Screening crystals that contain scandium for a target band gap

Using GPAW with PW91, the band gap is calculated for one of 11 crystals that contain scandium after another, until one comes within 0.040 eV of 0.772 eV. Before these calculations, all structures had been relaxed with PBE. The table below gives the known mean atomic mass for each candidate.

| candidate | structure | mean atomic mass (u) |
|---|---|---|
| ScNiBi | half-Heusler | 104.2 |
| Sc2AlFeO6 | R-3 | 26.9 |
| KScZr2O6 | P4/mmm | 36.2 |
| ScTlS2 | P6_3/mmc | 78.4 |
| SrSc2PbO6 | R32 | 48.1 |
| Lu2Mg9Sc | P-3m1 | 51.1 |
| ScPb2BiO6 | P4/mmm | 76.4 |
| ScIn3Fe2S8 | R-3m | 54.1 |
| ScAlAs2 | R-3m | 55.4 |
| Sc5InN6 | P2/m | 35.3 |
| ScAlIn2N4 | P2/m | 44.7 |

Among crystals that contain scandium, a higher mean atomic mass has mostly gone with a smaller band gap in earlier results. That is a useful guide for picking the next candidate.

A first calculation for SrSc2PbO6 yields a band gap of 0.450 eV.

To bring the value up, a crystal with a lower mean atomic mass is needed. KScZr2O6, with a mean atomic mass of 36.2 u, gives 1.651 eV.

The last two results, joined by a straight line, suggest a mean atomic mass of about 44.9 u. Next is therefore ScAlIn2N4, at 44.7 u, the nearest remaining candidate, giving 0.747 eV.

So this is the crystal in question, and the search stops after three runs.